### Selecting from crystals of space group P6_3/mmc by density

Out of 11 crystals of space group P6_3/mmc, one with a density of 13.87 g/cm³ is sought, within 0.40 g/cm³. Each candidate is calculated in turn with PBE in VASP.

The known mean atomic masses of the candidates are listed below.

| candidate | mean atomic mass (u) |
|---|---|
| ZnBi3 | 173 |
| C3N | 13 |
| NbCo3 | 67 |
| Ta3Cd | 164 |
| HfBO | 68 |
| Co3W2 | 109 |
| TiAl | 37 |
| DyAgH2 | 68 |
| ZnC3 | 25 |
| SiO2 | 20 |
| BeSe | 44 |

Previous results for crystals of space group P6_3/mmc suggest a link: a higher mean atomic mass mostly comes with a higher density. The choice of candidates follows this.

1. For a start, HfBO is taken. Its density is 6.61 g/cm³.
2. The result is below the target. A crystal with a higher mean atomic mass is next, Ta3Cd at 164 u, and it gives 14.47 g/cm³.
3. Too high. The search moves to a lower mean atomic mass and takes Co3W2 (109 u). Its result is 13.65 g/cm³.

That settles it: this is the crystal that was looked for.